The aim is to find, among 9 crystals of three elements, one with an effective electron mass of 0.21 mₑ to within 0.02 mₑ. I compute the effective electron mass for one candidate at a time using PBEsol in GPAW 26.7.0.

For each candidate, earlier calculations provide the minimum direct gap, which I list below.

```
candidate	structure	minimum direct gap (eV)
Mg2SiO4	I-42d	4.72
TlPbBr3	I4/mcm	1.72
TaCu3Se4	P-43m	1.96
ScAlN2	P-4m2	2.84
CaZn5O6	R3	1.14
Mg6As3P	R-3m	0.75
LiMgAs	half-Heusler	1.64
GeSnO4	I4_1/a	1.25
MgZnO2	Pmn2_1	1.78
```

Earlier results for crystals of three elements show that those with a larger minimum direct gap mostly have a larger effective electron mass. I use this trend to guide the choice of the next candidate.

TaCu3Se4 is calculated first and gives 1.07 mₑ.

Too high. A crystal with a smaller minimum direct gap comes next, namely Mg6As3P at 0.75 eV, which gives 0.10 mₑ.

Following a straight line through the last two results, the target should lie near a minimum direct gap of 0.89 eV. The closest remaining candidate, CaZn5O6 at 1.14 eV, gives 0.20 mₑ.

The value agrees with 0.21 mₑ within the tolerance, so this crystal is the answer to the search.